A target formation energy among crystals that contain tellurium

The question is which of 12 crystals that contain tellurium has a formation energy of -0.1631 eV/atom, within 0.0200 eV/atom. The formation energy is calculated one candidate at a time with PET-OMAD-S+D3(BJ) in UPET. The table below lists the mean atomic mass of each candidate, which is already known.

\begin{tabular}{lr}
\hline
candidate & mean atomic mass (u) \\
\hline
Mg2Cd2Te3Se (Fmm2) & 91.9 \\
Sb2Te2S (R3m) & 106.2 \\
MoTeSe (P6\_3mc) & 100.8 \\
Bi4Sb4Te6Se5S (Pm) & 125.8 \\
BiSbTe3 (C2/m) & 142.7 \\
WMoTeSe3 (Pmn2\_1) & 107.4 \\
Cd3Te2S (Imm2) & 104.1 \\
Be2TeS (P-4m2) & 44.4 \\
IrSbTe (Pca2\_1) & 147.2 \\
MgZn5Te3S3 (P3m1) & 69.2 \\
ScSbTe2Se (P2\_1/m) & 100.2 \\
Cd3Te2Se (P6\_3mc) & 111.9 \\
\hline
\end{tabular}

For crystals that contain tellurium, earlier results link the mean atomic mass and the formation energy. Where the mean atomic mass is higher, the formation energy is mostly higher. This guides the selection.

1. We start with Cd3Te2S. The calculation gives -0.3864 eV/atom.
2. Too low, so we move to a higher mean atomic mass. The candidate is BiSbTe3, at 142.7 u. The calculation yields -0.1712 eV/atom.

This crystal fulfils the target of -0.1631 eV/atom. The search is complete.